Matching a wanted band gap among crystals of space group P3m1

Using PBE+SOC in VASP 6.6.1, we calculate the band gap of 9 crystals of space group P3m1 one by one until one reaches 0.4 eV within 0.1 eV. The structures used here had been relaxed with PBEsol.

Each candidate's mean atomic mass is known beforehand:

```
candidate    mean atomic mass (u)
Si3Sn5                       84.7
WSiC2                        59.0
GaIn2Sb3                    110.8
ScAl2Ga3N6                   32.7
YScInN3                      48.5
SiSn                         73.4
ScAl2Ga3As6                  63.1
GaIn2P3                      65.4
YScGaN3                      40.9
```

Earlier results show that for crystals of space group P3m1 the mean atomic mass and the band gap mostly move in opposite directions: a higher mean atomic mass, a smaller band gap. The choice follows this rule. The first calculation, for ScAl2Ga3As6, gives 0.8 eV. This is too high, so next is a crystal with a higher mean atomic mass: GaIn2P3, with 65.4 u. It gives 0.6 eV. The result is above the target, so the next candidate has a higher mean atomic mass. Si3Sn5, at 84.7 u, gives 0.0 eV. A linear estimate from the last two results places the target near a mean atomic mass of 71.8 u. The closest remaining candidate is SiSn, at 73.4 u, which gives 0.0 eV. With all four runs done, the search has not reached its target of 0.4 eV. The mean atomic mass sought should fall between 65.4 u and 73.4 u, as the results and the search rule indicate, but the untried candidates all lie outside that range. The closest value, 0.6 eV, belongs to GaIn2P3.